Calculations with rev-vdW-DF2 in VASP, performed for one candidate at a time, were used to find which of 11 sheets that contain tellurium has an interlayer binding energy of 0.3737 J/m², within 0.0090 J/m².

Values of the layer spacing from earlier calculations are available for all candidates and are collected in the table below.

```
candidate                             form  layer spacing (Å)
GeBi2Te3Se         turned 180°, Te over Bi             14.036
Cr2TeSe2     parallel, Te over a deeper Se              9.190
WTeSe              turned 180°, Te over Se              7.436
Ti2PTe2            turned 180°, Te over Te             10.277
PbSb2Te4           turned 180°, Te over Sb             14.178
NbTeSe                parallel, Se over Nb              6.609
Sc2GeTe2Se2        turned 180°, Se over Te             14.666
CoTe2        parallel, Te over a deeper Te              5.584
GeSb2Te3S             parallel, Te over Te             14.521
WTe2            parallel, Te over a hollow              7.106
MoTeSe       turned 180°, Te over a hollow              6.881
```

Among sheets that contain tellurium, a larger layer spacing has mostly gone with a lower interlayer binding energy in earlier results. The search was guided by this relation.

Starting with PbSb2Te4, we obtain an interlayer binding energy of 0.3348 J/m².

The result falls short of the target. Moving to a smaller layer spacing, we calculated GeBi2Te3Se (14.036 Å) and obtained 0.3337 J/m².

Contrary to expectation, GeBi2Te3Se brought the result further away. Other factors besides the layer spacing play a role, and the search goes on. Being too low, the value calls for a smaller layer spacing. For Cr2TeSe2, with 9.190 Å, the result is 0.3778 J/m².

This crystal is therefore the one sought, and the search ended after three runs.